### Ti2HgC2 (P4mm): the strain along [110] under uniaxial stress required for a given volume per atom

The question was at which strain along [110] under uniaxial stress the volume per atom of Ti2HgC2 (P4mm) reaches 17.28 Å³, within 0.02 Å³. It was answered by calculations with PBE in the unnamed plane-wave code. Only -1.5, -0.75, 0, +0.75 and +1.5 % are available as settings for these runs.

First, a run at +1.5 % was made, giving 17.35 Å³.

It is known that stretching a crystal usually gives it more volume. With the current value too high, the search was therefore moved to +0.75 %, where 17.28 Å³ was found. The target of 17.28 Å³ is met within the tolerance, so no further runs were needed.